The question addressed is at which biaxial strain in the (100) plane the mean nearest-neighbour distance of Ni3Sn4 (C2/m) comes to 2.5437 Å, within 0.0020 Å. It is answered with PBEsol calculations in VASP 6.6.1. The available settings are limited to -3, -2, -1 and 0 %.

At 0 %, a value of 2.5712 Å is obtained in the first run.

The value obtained so far is too high. Since stretching a crystal usually moves its atoms apart, -2 % was run next, and 2.5448 Å was obtained. The target of 2.5437 Å is thereby met within the tolerance. No further runs are needed.